This search looked for the pressure that brought the density of LaS (rock salt) to 5.842 g/cm³, with a tolerance of 0.007 g/cm³, using PBE+D3 in VASP. The set of settings at which runs could be made was restricted to 0, 0.5, 1, 1.5 and 2 GPa.

A first calculation was made at 0 GPa. The result was 5.739 g/cm³. At this point the result was too low. It is known that pressure raises the density. The search therefore moved to 0.5 GPa, which gave 5.773 g/cm³. The last two runs, joined by a straight line, pointed to about 1.51 GPa. At 1.5 GPa, the closest available setting, the result was 5.839 g/cm³. The tolerance was met at this point, and the search ended.